At which pressure does Sn3Pb5Se8 (P2/m) have a lattice parameter c of 9.2373 Å, within 0.0100 Å? Calculations with PBEsol in VASP provide the answer. We cannot choose the setting freely, because runs are possible only at 0, 1.5, 3 and 6 GPa.

At 1.5 GPa, the starting point, the result is 9.4452 Å.
Our current result is too high. We know from physics that pressure usually shortens the lattice parameters. This points to 6 GPa as the next setting, and the calculation gives 9.2404 Å.
This is within the tolerance of the target, so the search ends here.